### Choosing the biaxial strain in the (100) plane that gives Al3Ga4As7 (Cm) a target in-plane stress

Using tblite and GFN1-xTB, we search for the biaxial strain in the (100) plane at which Al3Ga4As7 (Cm) reaches an in-plane stress of 1.34 GPa within 0.30 GPa. Calculations are available only at the following settings: -2.4, -1.2, +1.2 and +2.4 %.

A first calculation at +2.4 % returns 2.55 GPa. Recall that more stretching needs more tensile stress. The value so far being too high, the next run takes +1.2 %, and the result is 1.33 GPa. That value lies close enough to the target of 1.34 GPa, and the search stops after two runs. For exactly 1.34 GPa, interpolation between the runs gives about +1.21 %.